At which pressure does the lattice parameter c of TaNb3AsP3 (Cm) come to 6.633 Å, within 0.007 Å? I tried to answer this with r2SCAN calculations in VASP. Only the following settings could be computed: 0, 5, 10, 15 and 20 GPa.

The first calculation, at 5 GPa, comes out at 6.707 Å.

So far the value was too high. It is well established that pressure usually shortens the lattice parameters, so the next setting to try was 10 GPa, and it gave 6.668 Å.

A straight line through the last two runs reaches the target at about 14.5 GPa. The nearest setting available is 15 GPa, and it gives 6.634 Å.

This falls within the tolerance, and I stopped there.